# Solution: a crystal among crystals that contain gallium with a set minimum direct gap

We search 12 crystals that contain gallium for a minimum direct gap of 3.0 eV, allowing 0.1 eV. The candidates are calculated one after another with LDA, using ABINIT.

Below, each candidate is listed with its mean atomic mass, which is known beforehand.

```
candidate	mean atomic mass (u)
AlGaB2N4 (P3m1)	21.8
ScAlGaN3 (P3m1)	30.6
TaGaPt (half-Heusler)	148.6
ScGa5N6 (P3m1)	39.8
YAlGa2N4 (Pm)	38.9
GaIn2BiO6 (R3)	60.4
ScAl2Ga3N6 (P31m)	32.7
Y6GaInN8 (C2/m)	51.9
Al2GaAsP2 (I-4m2)	43.4
AlGaIn2As2P2 (Pmm2)	67.3
ScAl4GaN6 (P3m1)	25.6
GaIn3P4 (P-4m2)	67.3
```

In crystals that contain gallium, as earlier results show, the minimum direct gap is mostly smaller where the mean atomic mass is higher. This points to which candidate to take.

For the first candidate, Y6GaInN8, the calculation gives 0.8 eV. Too low. A lower mean atomic mass should help, so the next candidate is ScAl4GaN6, with a mean atomic mass of 25.6 u. It gives 3.0 eV. The search is therefore complete after two runs, and this crystal is the answer.